# Finding the biaxial strain in the (010) plane that gives BN (Fmm2) a chosen mean nearest-neighbour distance

We want the mean nearest-neighbour distance of BN (Fmm2) to equal 1.47 Å, within 0.01 Å. The setting we vary is the biaxial strain in the (010) plane. Each run is a rev-vdW-DF2 calculation in Quantum ESPRESSO. Only the following settings can be chosen for a run: -3, -1.5, 0, +1.5 and +3 %.

First we try 0 %. We obtain 1.45 Å. The current value is too low. Here the physics helps, since stretching a crystal usually moves its atoms apart. The next setting is therefore +3 %. It gives 1.49 Å.

Let us use a straight line through the last two results. It suggests about +1.5 %. The closest setting we can run is +1.5 %. The result there is 1.47 Å. We have hit the target within the tolerance. The search is over.